A target density among crystals of space group P3m1

Problem: which of 15 crystals of space group P3m1 has a density of 5.2 g/cm³, within 0.3 g/cm³? The density is calculated with PET-OMat-S in UPET, one candidate at a time.

The mean atomic mass is already known for each candidate and is listed below.

| candidate | mean atomic mass (u) |
|---|---|
| Ag2AuSb | 133.6 |
| CoPdPt | 120.1 |
| Be2HgTe2S | 84.3 |
| AlCo2Cu | 52.1 |
| Zn3BeSeS3 | 47.5 |
| SrGaSiH | 46.6 |
| MnZn5O6 | 39.8 |
| MgCd2HgS4 | 72.2 |
| Zr3Hf3Al6C10 | 49.6 |
| TiSi2C3 | 23.3 |
| TaGaGeC | 83.8 |
| MgZn5Te3Se3 | 80.9 |
| Mn3CuAg2 | 74.0 |
| Zr2Si3C5 | 32.7 |
| MgGa2AgGe2 | 69.5 |

Earlier results for crystals of space group P3m1 show that those with a higher mean atomic mass mostly have a higher density. This guides the choice of the next candidate.

We start with Be2HgTe2S. The result is 5.9 g/cm³. The value is above the target. The next candidate, Mn3CuAg2, has a lower mean atomic mass of 74.0 u and yields 8.4 g/cm³. The result for Mn3CuAg2 moved away from the target, against the rule of thumb. The mean atomic mass is therefore not all that counts. The search continues. To lower the result, MnZn5O6 is taken next, with a lower mean atomic mass of 39.8 u. It gives 5.2 g/cm³. This is the crystal that was looked for. The search took three runs.